At which pressure does the lattice parameter c of CoSn (P6/mmm) reach 4.0289 Å, within 0.0070 Å? Calculations with PET-MAD-S 1.6 in UPET 0.3.1 answer this. Each candidate setting must come from this list: 0, 5, 10 and 20 GPa.

At 0 GPa, the calculation returns 4.1816 Å. The current value is too high. It is known that pressure usually shortens the lattice parameters, so the search shifts to 5 GPa and finds 4.1360 Å. A linear estimate from the last two results points to about 16.7 GPa. We run the closest setting, 20 GPa, and get 4.0321 Å. That meets the target of 4.0289 Å within the tolerance, so no further runs are needed.